To find the biaxial strain in the (0001) plane at which the volume per atom of LiRhO2 (R-3m) comes to 9.24 Å³, give or take 0.01 Å³, I did a series of PBEsol runs in Quantum ESPRESSO. Runs are possible at -3, -2, -1 and 0 % and at no other settings.

The first run, at 0 %, gives 9.34 Å³. The result so far is too high. Since stretching a crystal usually gives it more volume, I moved to −1 %, which gives 9.24 Å³. That is within the tolerance, so the search ends here.